For ZrB2 (P6/mmm), the biaxial strain in the (11-20) plane giving a mean nearest-neighbour distance of 2.0071 Å, within 0.0030 Å, was sought. The runs used PBEsol in the unnamed code. Runs were available for -2.4, -1.6, -0.8 and 0 %, and only for these.

Starting at 0 %, the calculation returned 2.0571 Å.

The result up to this point was too high, and stretching a crystal usually moves its atoms apart. The search accordingly moved to -0.8 %, where the value was 2.0401 Å.

The straight line through the last two points crossed the target at about -2.35 %. At -2.4 %, the nearest setting, the result was 2.0062 Å.

Since this met the target within the tolerance, the search was complete after three runs.